Goal: a maximum zone-centre phonon frequency without LO shift of 148.1 cm⁻¹, to within 9.0 cm⁻¹. The candidates are 14 crystals of the CsCl type. PBEsol calculations in VASP are run for one at a time.

Earlier calculations give the volume per atom of each candidate. The table lists them.

| candidate | volume per atom (Å³) |
|---|---|
| CoOs | 12.17 |
| HfIn | 21.08 |
| CuIr | 12.72 |
| LiMg | 19.87 |
| MgRh | 14.65 |
| CuRu | 12.40 |
| AlIr | 13.38 |
| YIn | 25.41 |
| LaTl | 30.09 |
| ZnCd | 18.00 |
| TiCu | 14.06 |
| FeNi | 11.03 |
| NiPt | 12.73 |
| CsI | 45.95 |

We can use a trend here. Earlier results for crystals of the CsCl type show that the maximum zone-centre phonon frequency without LO shift is mostly lower where the volume per atom is larger. This points to the next candidate. The first candidate is LiMg. Its maximum zone-centre phonon frequency without LO shift comes out at 325.6 cm⁻¹. Too high. We move to a larger volume per atom and pick CsI (45.95 Å³). The result is 58.3 cm⁻¹. That is too low. So a crystal with a smaller volume per atom comes next: LaTl, whose volume per atom is 30.09 Å³. It gives 76.1 cm⁻¹. Below target, so the search turns to a smaller volume per atom. HfIn has 21.08 Å³ and gives 148.9 cm⁻¹. That is close enough to 148.1 cm⁻¹. The search ends after four runs.